**Band gap across crystals that contain aluminium: locating a target value**

The search covers 10 crystals that contain aluminium, looking for a band gap of 1.9 eV with a tolerance of 0.1 eV. Each candidate is calculated separately with LDA in ABINIT 10.8.3. For each candidate, the formation energy is known from earlier calculations and appears in the following table.

```
candidate  structure  formation energy (eV/atom)
Al2SbP           R3m                     -0.2998
ScAlIn2N4       R-3m                     -0.9114
ScAl2N3        I-4m2                     -1.7441
ScAlO3           R3c                     -3.6683
AlCuTe2        I-42d                     -0.2958
AlBiO3           R3c                     -2.4619
Al3SbAs2       I-4m2                     -0.3398
Al2InSbP2      I-4m2                     -0.2840
InAlN2         P-6m2                     -0.6216
Al2CO          P-6m2                     -1.4027
```

Within crystals that contain aluminium, those with a higher formation energy have mostly shown a smaller band gap in earlier results, and the selection follows this rule.

Al2SbP comes first and gives 0.4 eV. A value that is too low calls for a lower formation energy, so ScAl2N3, whose formation energy is -1.7441 eV/atom, is calculated next, giving 2.4 eV. Following a straight line through the two latest results, the target lies at a formation energy near -1.3830 eV/atom, so Al2CO (-1.4027 eV/atom), the nearest remaining candidate, is tried and gives 1.9 eV. This crystal is the one sought, which ends the search after three runs.